### Which of the films with (010) faces has the ionisation energy we want

The goal is to find, among 9 films with (010) faces, one with an ionisation energy of 8.55 eV to within 0.08 eV. We compute the ionisation energy candidate by candidate, using HSE06 in VASP 6.6.1. Before any of these calculations, the crystal structures had been relaxed with PBEsol, which is another method.

Here is the band gap for every candidate, taken from earlier calculations:

| candidate | crystal structure | film | band gap (eV) |
|---|---|---|---|
| Li2AgCl3(010) | Immm | 7.9 Å | 4.61 |
| AlGa2Sb2As(010) | Imm2 | 8.5 Å | 1.30 |
| SnPb4Se5(010) | R-3m | 8.6 Å | 1.31 |
| Tl2BiSbSe4(010) | C2/m | 10.5 Å | 0.20 |
| ZnCdSe2(010) | Cm | 10.3 Å | 2.62 |
| CsPbBr3(010) | Pnma | 6.8 Å | 4.38 |
| Hg2TeSe(010) | Pmc2_1 | 7.7 Å | 1.07 |
| HfTiO4(010) | P2_1/m | 7.7 Å | 5.54 |
| Mg2SnS3(010) | Immm | 11.0 Å | 2.34 |

Because earlier results for films with (010) faces show a larger band gap mostly paired with a higher ionisation energy, the band gap guides which candidate to try. Our first calculation is for ZnCdSe2(010), which comes to 6.31 eV. The result lies below the target. The next candidate therefore has a larger band gap, namely HfTiO4(010) at 5.54 eV, and gives 8.51 eV. This is the crystal that meets 8.55 eV, and we stop.